## Target maximum zone-centre phonon frequency without LO shift of NaBiS2 (R-3m): search over pressure

Calculations with PBEsol in the unnamed plane-wave code were used to determine the pressure at which the maximum zone-centre phonon frequency without LO shift of NaBiS2 (R-3m) reaches 259.9 cm⁻¹, within 0.9 cm⁻¹. No settings other than 0, 1.5, 3 and 4.5 GPa were considered in the calculations.

The value obtained in the first run, at 0 GPa, is 252.4 cm⁻¹. A value that was too low was obtained in the first run, which used one of the two extreme settings. The remaining candidates all lay on one side, and 3 GPa was taken next. The result was 265.5 cm⁻¹. By a linear estimate from the last two runs, the target lies at about 1.7 GPa. The run is made at the nearest available setting, 1.5 GPa, and gives 259.3 cm⁻¹. The deviation from the target is within the tolerance. The search was therefore closed.